For Ge3N4 (Fd-3m), which share of Ge replaced by Si gives a static permittivity of 16.26? A result within 0.04 counts. We find out with PBE in the unnamed plane-wave code. Keep the available settings in mind. They are 0, 33.3, 66.7, 83.3 and 100 %, and nothing in between.

At 83.3 %, the first run gives 13.71. Too low. We do not yet know which way the setting should move. A second run at 100 % gives 12.84. Draw a straight line through the last two results. It hits the target near 34 %. We run at 33.3 %, the closest setting we have, and get 16.24. That is within the tolerance, so the search stops here.